The task is to find, among 11 crystals that contain barium, a crystal with a volume per atom of 28.10 Å³, to within 0.60 Å³. Each candidate is calculated separately with MACE-MPA-0 in MACE.

For guidance we use the mean atomic mass, which is known for all candidates:

| candidate | structure | mean atomic mass (u) |
|---|---|---|
| BaSnO3 | R32 | 61 |
| Ba2CaSn3O9 | Cmmm | 54 |
| BaTiO3 | I4/m | 47 |
| BaTiO3 | Amm2 | 47 |
| BaNbPO2 | P4/mmm | 59 |
| BaTiIr6Si4 | P6/mmm | 121 |
| BaMo6S8 | R-3 | 65 |
| Ba2ScNbSe6 | Fm-3m | 89 |
| BaMoSb2 | I4/mmm | 119 |
| BaSrAlGa7 | Cm | 74 |
| BaPbS2O8 | Pmc2_1 | 45 |

Within crystals that contain barium, earlier results show that the volume per atom is mostly larger when the mean atomic mass is higher. Candidates are chosen with this in mind. The first candidate is BaNbPO2. Its volume per atom comes out as 17.63 Å³. This is too low, so the next candidate has a higher mean atomic mass: BaMoSb2, with 119 u. It gives 29.05 Å³. Since the value is above the target, the next choice is Ba2ScNbSe6, whose mean atomic mass is lower at 89 u. The result is 28.13 Å³. The result matches the target of 28.10 Å³, so this is the crystal sought. The search ends after three runs.